Minimum direct gap among crystals that contain nitrogen

Calculations with PBE+rVV10L in VASP 6.6.1 are made, one candidate after another, to find which of 11 crystals that contain nitrogen reaches a minimum direct gap of 2.507 eV within 0.100 eV.

For each of the candidates, the volume per atom is already known from previous calculations and is shown below.

\begin{tabular}{lrr}
\hline
candidate & structure & volume per atom (Å³) \\
\hline
GaN & zinc blende & 11.7 \\
Si5PbN8 & F-43m & 9.5 \\
AlGa2N3 & P-3m1 & 9.2 \\
Sn3N4 & I-43d & 14.9 \\
Si5GeN8 & F-43m & 8.7 \\
Ca3BN3 & P4/mmm & 14.6 \\
SrZn2N2 & P-3m1 & 13.7 \\
Ti2N2O & Cmc2\_1 & 16.5 \\
YScInN3 & P3m1 & 13.0 \\
AlBN2 & P-6m2 & 12.8 \\
BN & P-6m2 & 9.2 \\
\hline
\end{tabular}

Among crystals that contain nitrogen, a larger volume per atom has generally gone together with a smaller minimum direct gap in earlier results, and the search makes use of this.

The search begins with Sn3N4. Its minimum direct gap is calculated to be 0.280 eV. Since the value is too low, Si5PbN8 is calculated next, its volume per atom (9.5 Å³) being smaller. The result is 2.295 eV. Drawing a straight line through the last two points, one expects the target at a volume per atom of roughly 8.9 Å³. Si5GeN8, with 8.7 Å³, lies nearest to this and yields 3.487 eV. The value lies above the target. The search therefore turns to AlGa2N3, whose volume per atom of 9.2 Å³ is larger, and obtains 2.442 eV. This crystal is the one sought, and the search concludes after four runs.